Target: a lattice parameter c of 5.7679 Å for TaNbP2 (Imm2), within 0.0020 Å. Setting to vary: share of P replaced by As. Each value is calculated with SevenNet-l3i5 in SevenNet 0.13.0. Runs are possible only at 0, 6.25, 12.5 and 25 %.

The search begins at 0 %, where the value is 5.7473 Å. As the first run was made at an end of the range and fell short, there is just one direction left to explore. Trying 12.5 % gives 5.7684 Å. This is within the tolerance. The search ends after two runs.